The aim was to find which of 14 crystals that contain potassium had a Young's modulus of 13 GPa, within 3 GPa. The Young's modulus was calculated for one candidate at a time with PBEsol in VASP.

Values of the mean nearest-neighbour distance were available from earlier calculations for all candidates. They are collected in the table below.

```
candidate   structure  mean nearest-neighbour distance (Å)
K4AgAuP2         C2/m                                 2.85
KNa3            Fm-3m                                 3.83
K2IClO6            Pm                                 1.88
K2Li2SeS         Imma                                 2.76
K2TiO3           Immm                                 2.15
K3Bi         P6_3/mmc                                 3.57
K2Y2SO3            Pm                                 2.45
K4SeS            R-3m                                 3.20
CsKIBr           P4mm                                 3.41
K2PtH4         I4/mmm                                 1.98
K8Te3Se         Pm-3m                                 3.40
KLi2AsO4        I-42m                                 1.92
KHgS             C2/m                                 2.82
K4Mg4Sb3As       I4mm                                 3.05
```

In earlier results for crystals that contain potassium, those with a larger mean nearest-neighbour distance mostly had a lower Young's modulus, and this trend guided the search.

The search began with K4SeS, whose Young's modulus came out as 24 GPa. Being too high, this pointed to a crystal with a larger mean nearest-neighbour distance. The choice was CsKIBr, with 3.41 Å, and it gave 12 GPa. This crystal satisfied the target within the tolerance, and no further candidates were checked.